Which of these 15 selenium vacancies in crystals that contain sulfur reaches a defect formation energy of 1.917 eV? A miss of up to 0.090 eV is allowed. We compute the defect formation energy of one candidate after another, using rev-vdW-DF2 in VASP.

Each candidate's maximum shift of a host atom is already known from earlier work. Here they are.

```
candidate,crystal structure,defect,max. shift of a host atom (Å)
HfWSe2S2,P3m1,"Se vacancy (next to 3 Hf), cell of 23 atoms",0.49
ZrTiSeS3,P3m1,"Se vacancy, cell of 23 atoms",0.23
ZrHfSn2Se4S4,P3m1,"Se vacancy (site 3 of 4), cell of 35 atoms",0.59
NbW3Se6S2,P3m1,"Se vacancy (site 5 of 6), cell of 35 atoms",0.05
ZnSnSeS,R3m,"Se vacancy, cell of 27 atoms",0.29
PtSnSe2S2,P2/m,"Se vacancy, cell of 23 atoms",0.24
Sn2SeS3,Cm,"Se vacancy (site 2 of 2), cell of 23 atoms",0.67
Mo2TeSeS2,P3m1,"Se vacancy, cell of 23 atoms",0.04
ZrSnSeS3,P3m1,"Se vacancy, cell of 23 atoms",0.08
TiMo3Se4S4,Pmm2,"Se vacancy (next to 1 Mo and 2 Ti), cell of 23 atoms",0.33
W2Mo2Se7S,P3m1,"Se vacancy (site 1 of 7), cell of 35 atoms",0.09
Mo4Se7S,P3m1,"Se vacancy (site 1 of 7), cell of 35 atoms",0.05
ZrPtSe2S2,P3m1,"Se vacancy (next to 3 Pt), cell of 23 atoms",0.05
GeSnSe2S2,C2/m,"Se vacancy, cell of 35 atoms",0.35
W2TeSe2S,P3m1,"Se vacancy (site 1 of 2), cell of 23 atoms",0.15
```

For selenium vacancies in crystals that contain sulfur, earlier results link maximum shift of a host atom and defect formation energy. Where the maximum shift of a host atom is larger, the defect formation energy is mostly lower. That steers the search.

The first candidate is the Se vacancy in NbW3Se6S2. Its defect formation energy comes out at 3.213 eV. This is above the target. Next comes the Se vacancy in GeSnSe2S2, whose maximum shift of a host atom is larger: 0.35 Å. It gives 0.993 eV. Drawing a straight line through the last two results suggests a maximum shift of a host atom of about 0.23 Å. Next is the Se vacancy in ZrTiSeS3, which comes nearest with 0.23 Å. It returns 2.373 eV. A straight line through the last two results puts the target at a maximum shift of a host atom of about 0.27 Å. Of the candidates left, the Se vacancy in ZnSnSeS comes nearest, at 0.29 Å, and it gave 1.907 eV. This is the crystal we were looking for.